### Target change in volume per atom of ZrTiO4 (P-4m2) and the corresponding pressure

A change in volume per atom of -4.837 %, within 0.200 %, was sought for ZrTiO4 (P-4m2) by varying the pressure. All runs were performed with SevenNet-0 in SevenNet 0.13.0. Only the values 2, 4, 6 and 8 GPa can be sampled in the calculations.

A first run was made at 4 GPa and gave -2.720 %. The result exceeds the target. Since one run cannot indicate the direction, a further run was made at 2 GPa, which yielded -1.465 %. According to a straight line through the two latest results, the target lies at about 7.4 GPa. At 8 GPa, the nearest possible setting, -4.921 % was obtained. The target of -4.837 % was thus met within the tolerance, and no further runs were made.